## Pressure needed to reach a target lattice parameter a in Ta2O5 (Pmmn)

Using PBE in ABINIT 10.8.3, we determine at which pressure the lattice parameter a of Ta2O5 (Pmmn) comes to 3.85 Å, within 0.01 Å. The runs were limited to 0, 3, 6 and 12 GPa, and any answer has to be chosen from among these settings.

We begin at 0 GPa, where the calculation gives 3.87 Å.

The value so far is too high. Since pressure usually shortens the lattice parameters, the next setting to try is 3 GPa, which gives 3.85 Å. That result is close enough to the target of 3.85 Å, and no further runs are needed.